The search covers 10 crystals of space group Cmmm that contain ruthenium for a degree of spin polarisation near the Fermi level of 10 % ± 2 %. Each candidate is calculated separately with PBE in VASP. Each candidate's mean atomic mass is known in advance:

| candidate | mean atomic mass (u) |
|---|---|
| PtRuO4 | 60 |
| CoRu7 | 96 |
| MnRu | 78 |
| NbRuO4 | 43 |
| Ga3Ru5 | 89 |
| CoNi2Ru | 69 |
| TaRuO4 | 58 |
| Al2CoCuRu2 | 63 |
| Ag2Pt3Ru5 | 131 |
| Ag2Ir3Ru5 | 130 |

For crystals of space group Cmmm that contain ruthenium, earlier results link a higher mean atomic mass to a lower degree of spin polarisation near the Fermi level in most cases. This trend guides which candidate comes next.

Starting with Ag2Pt3Ru5, the calculated degree of spin polarisation near the Fermi level is 0 %. The value is too low. CoRu7, whose mean atomic mass is lower at 96 u, gives 0 %. To raise the value, MnRu (mean atomic mass 78 u, so lower) is tried: 41 %. A straight-line estimate gives a mean atomic mass of about 92 u. Of the remaining candidates, Ga3Ru5 at 89 u is nearest. Result: 14 %. The results and the guiding rule place the required mean atomic mass between 89 u and 96 u, for a target of 10 %. No remaining candidate has a mean atomic mass in that range, so the search ends here. The nearest value obtained was 14 %, for Ga3Ru5.